At which pressure does the density of SnO (litharge) come to 7.51 g/cm³, within 0.20 g/cm³? This is answered with calculations in the unnamed code, using PBE+D3(BJ). The only settings that can be computed are -1, 0, 0.9, 1.8, 2.1, 4.2, 9, 15, 18, 22.5, 30, 45 and 60 GPa.

A first calculation at 2.1 GPa yields 6.73 g/cm³. The current value is too low. From physics, pressure raises the density. The search therefore moves to 18 GPa. This run gives 8.09 g/cm³.

The last two runs define a straight line. That line meets the target at about 11.22 GPa. The next run is at the nearest available setting, 9 GPa, and gives 7.47 g/cm³. That meets the target of 7.51 g/cm³. No further runs are needed.

The runs described above are summarized in the next table. Their order is the order in which they were made.

| pressure (GPa) | density (g/cm³) |
|---|---|
| 2.1 | 6.73 |
| 18 | 8.09 |
| 9 | 7.47 |